Among 14 crystals that contain cadmium, one is sought whose minimum direct gap equals 1.11 eV, to within 0.05 eV. Candidates are calculated one after another with PBE, using GPAW. Structural relaxation preceded these calculations and was performed with PBEsol.

The following table lists the candidates together with their mean atomic mass, which is already known.

| candidate | mean atomic mass (u) |
|---|---|
| Ba3CdSn4O12 (Pmm2) | 59.6 |
| CdSnO3 (R3c) | 55.8 |
| CdZnS2 (P-4m2) | 60.5 |
| ZnCdTe2 (P3m1) | 108.2 |
| BaCd2P2 (P-3m1) | 84.8 |
| Cd3Te2Se (P3m1) | 111.9 |
| CdZnS2 (P-6m2) | 60.5 |
| Zn2CdTeS2 (P3m1) | 72.5 |
| MgCd2S3 (Pmn2_1) | 57.6 |
| MgCd2SeS2 (P3m1) | 65.4 |
| Cd2GeSnO6 (R3) | 51.2 |
| Mg5Cd3S8 (P3m1) | 44.7 |
| Cd6TeSe5 (R3) | 99.7 |
| CdZnS2 (R3m) | 60.5 |

In crystals that contain cadmium, a higher mean atomic mass has usually been associated with a smaller minimum direct gap. This observation, limited to crystals that contain cadmium, guides the order in which candidates are examined. The first calculation concerns BaCd2P2 and yields a minimum direct gap of 0.86 eV. As the result is too low, Zn2CdTeS2 is chosen next, its mean atomic mass of 72.5 u being lower. It produces 0.36 eV. The result for Zn2CdTeS2 moved away from the target, contrary to the rule of thumb, which shows that the mean atomic mass does not determine the outcome alone. The search continues nonetheless. Since the value falls short of the target, the search turns to a crystal with a lower mean atomic mass, namely Mg5Cd3S8 (44.7 u). The result is 1.84 eV. A linear estimate from the last two results puts the target near a mean atomic mass of 58.4 u. Of the candidates still available, MgCd2S3, at 57.6 u, is closest, and its calculation yields 1.60 eV. The value lies above the target. The next candidate is therefore MgCd2SeS2, with a higher mean atomic mass of 65.4 u, and its calculation yields 1.13 eV. This crystal is therefore the one sought, and the search concludes.